The goal is a crystal with a Debye temperature of 241.15 K, within 10.00 K. The candidates are 11 crystals of space group Pmm2. We compute them one after another with LDA in CP2K. The following table lists the mean nearest-neighbour distance of every candidate from earlier calculations.

| candidate | mean nearest-neighbour distance (Å) |
|---|---|
| AlGaIn2Sb2As2 | 2.559 |
| AlGaIn2Bi2As2 | 2.586 |
| GaIn3Sb2As2 | 2.624 |
| B4SbAsP2 | 2.010 |
| Zn4Te3Se | 2.519 |
| Al3BAs2P2 | 2.269 |
| GaInSbAs | 2.563 |
| In3BAs2P2 | 2.297 |
| Si7Sn | 2.357 |
| SiGe2Sn | 2.457 |
| GaInAsP | 2.434 |

Among crystals of space group Pmm2, those with a larger mean nearest-neighbour distance mostly have a lower Debye temperature, according to earlier results. The search uses this trend. Our first candidate, In3BAs2P2, yields 281.81 K. Since the value is above the target, we try Si7Sn, with a larger mean nearest-neighbour distance of 2.357 Å. This gives 518.36 K. Against the rule of thumb, Si7Sn increases the distance to the target. The mean nearest-neighbour distance is thus not all that counts. Since the value is above the target, we try GaIn3Sb2As2, with a larger mean nearest-neighbour distance of 2.624 Å. This gives 227.57 K. A linear estimate from the last two results suggests a mean nearest-neighbour distance near 2.612 Å. The closest remaining candidate is AlGaIn2Bi2As2, with 2.586 Å. Its result is 215.55 K. The result for AlGaIn2Bi2As2 moved away from the target, against the rule of thumb. The mean nearest-neighbour distance is therefore not the only factor. The search continues. Since the value is below the target, we try GaInSbAs, with a smaller mean nearest-neighbour distance of 2.563 Å. This gives 250.59 K. It matches 241.15 K within the tolerance. The search ends after five runs.